Selecting from crystals that contain potassium by band gap

Which of 9 crystals that contain potassium has a band gap of 10.860 eV, within 0.300 eV? We calculate the band gap for one candidate at a time, with G0W0@PBE in VASP. We take the structures as relaxed with PBE. The mean atomic mass needs no new calculation. The table shows it for each candidate.

| candidate | mean atomic mass (u) |
|---|---|
| KSbS2 (R-3m) | 56 |
| KI (CsCl type) | 83 |
| KTlCl2 (P-3m1) | 79 |
| K2NaCl3 (I4/mmm) | 35 |
| KNaGeF6 (F-43m) | 28 |
| KYF4 (R-3m) | 34 |
| KNbO3 (Amm2) | 36 |
| KHfAsCl2 (P-6m2) | 73 |
| KAlF4 (I-4m2) | 24 |

For crystals that contain potassium, earlier results link the two properties: when the mean atomic mass is higher, the band gap is mostly smaller. We choose candidates with this in mind.

First we calculate KI. We get 5.253 eV. This is too low. So we pick a crystal with a lower mean atomic mass: KSbS2, with 56 u. It gives 1.560 eV. KSbS2 breaks the rule of thumb. Its result moves away from the target. The mean atomic mass alone does not decide. We continue. We need a higher value, so we move to a lower mean atomic mass. KAlF4 has 24 u and gives 10.731 eV. This crystal meets the target. No further calculation is needed.